Calculations at the PBEsol level in VASP 6.6.1 were used to locate the strain along [001] under uniaxial stress at which Ni2Pd3PtSi3 (Amm2) attains a density of 10.178 g/cm³, to within 0.004 g/cm³. Runs can be carried out only at -2, -1, 0, +1 and +2 %, with no intermediate settings.

Starting at +2 %, we obtain 10.131 g/cm³. It is known that stretching a crystal usually lowers its density. As the value reached so far is too low, the search moves to the side this points to, where 0 % gives 10.180 g/cm³. The result lies close enough to 10.178 g/cm³ to fall within the tolerance, and no further runs are needed. Interpolation between the runs places the setting for exactly 10.178 g/cm³ at roughly +0.08 %.